Which of 15 crystals of three elements has an effective hole mass of 1.73 mₑ, within 0.06 mₑ? To find out, we calculate the effective hole mass with HSE06 in the unnamed plane-wave code, one candidate at a time. Earlier calculations already give the minimum direct gap of each candidate, as listed below.

```
candidate	structure	minimum direct gap (eV)
TaAgO3	cubic perovskite	3.77
Bi2SeO2	I4/mmm	2.19
GaAlSb2	P3m1	0.89
ScIn3C3	P6_3/mmc	1.11
ScAl3C3	P6_3/mmc	2.32
GaAlAs2	P3m1	1.62
CaTiO3	I4/mcm	3.85
Li9BiSb2	Immm	1.15
ScGa3C3	P6_3/mmc	2.47
YIn3C3	P6_3/mmc	1.10
SrPbO3	I4/mcm	0.86
SrSnO3	Pnma	3.65
LuIn3C3	P6_3/mmc	0.99
TiSiC2	P-4m2	1.64
MgZnSe2	R3m	2.69
```

Among crystals of three elements, a larger minimum direct gap has mostly gone together with a larger effective hole mass in earlier results. That helps decide which candidate to try.

The search begins with ScGa3C3, giving 0.37 mₑ. Since the value falls short, we look for a larger minimum direct gap and choose CaTiO3, with 3.85 eV. Its result is 1.73 mₑ. That settles it: this crystal is the one we were after.